### Search over pressure for the lattice parameter a of ScAlGa2N4 (Pm)

The question is which pressure brings the lattice parameter a of ScAlGa2N4 (Pm) to 5.1341 Å, within 0.0030 Å. It is answered with PET-OMAD-S+D3(BJ) in UPET. The data set covers 0, 2, 4 and 6 GPa and no other settings.

The search begins at 0 GPa, with a result of 5.1546 Å.

So far the result is too high. We know that pressure usually shortens the lattice parameters. This points to 2 GPa, which gives 5.1339 Å.

The target is met within the tolerance. The search ends after two runs.

By interpolation between the runs, the value 5.1341 Å lies at about 1.98 GPa.